# Search over strain along [001] under uniaxial stress for a wanted volume per atom of ZrTiSi2 (Pmn2_1)

The aim of this search is to find the strain along [001] under uniaxial stress at which the volume per atom of ZrTiSi2 (Pmn2_1) reaches 15.709 Å³, within 0.020 Å³. Each setting is checked by a calculation with PBEsol in GPAW 26.7.0. No runs can be made between the listed settings, which are -3, -2, -1 and 0 %.

The first run, at 0 %, gives 15.927 Å³. It is known that stretching a crystal usually gives it more volume. With the value so far too high, the workflow continues on the side this indicates and calculates −2 %, which yields 15.756 Å³. Drawing a straight line through the two most recent results puts the target near −2.5 %, so the next run uses the closest available setting, −3 %, and obtains 15.678 Å³. The settings −3 % and −2 % are neighbours among those available, and the target of 15.709 Å³ lies between their results, yet neither result falls within the tolerance. The closest is −3 %, with 15.678 Å³. A straight line between the two results reaches the target at about −2.6 %.